The share of Si replaced by Ge at which the mean nearest-neighbour distance of RuSi (P2_13) equals 2.4359 Å within 0.0030 Å is sought. Calculations are carried out with PBEsol in the unnamed plane-wave code. No setting other than 0, 25, 50, 87.5 and 100 % can be used in a run.

Starting at 100 %, the first result is 2.4469 Å.

The first run was made at the extreme setting of the range, and the value obtained there was too high. Only settings on one side remain, so 87.5 % is run next. It gives 2.4372 Å.

The target is thereby met within the tolerance, so no further runs are made.